# Screening crystals of two elements for a crystal with a given transverse speed of sound

Suppose we need a crystal with a transverse speed of sound of 2.7 km/s, within 0.1 km/s, from a set of 13 crystals of two elements. Calculations with RPBE in GPAW are done for one candidate after another. We already know the mean atomic mass of every candidate, as the table below shows.

```
candidate,mean atomic mass (u)
InAs (rock salt),94.9
InN (rock salt),64.4
Ge3As4 (P-43m),73.9
LaBi (rock salt),173.9
ScPt (CsCl type),120.0
NiSi2 (fluorite),38.3
ScRu (CsCl type),73.0
ScN (rock salt),29.5
SiSn (zinc blende),73.4
LaP (rock salt),84.9
HfRu (CsCl type),139.8
GeO2 (rutile),34.9
Si3As4 (P-43m),54.8
```

The choice is guided by a trend seen in earlier results for crystals of two elements: a higher mean atomic mass mostly comes with a lower transverse speed of sound.

The search opens with InN, whose transverse speed of sound is 3.3 km/s. Since the result is too high, we move to InAs, whose mean atomic mass of 94.9 u is higher. Its result is 2.0 km/s. From a linear estimate based on the last two candidates, a mean atomic mass of about 78.5 u should meet the target. The nearest remaining crystal is Ge3As4, with 73.9 u, and its result is 2.3 km/s. This is too low, so we turn to a crystal with a lower mean atomic mass: ScRu, with 73.0 u. It gives 2.7 km/s. This is the crystal that was sought, so the search ends here.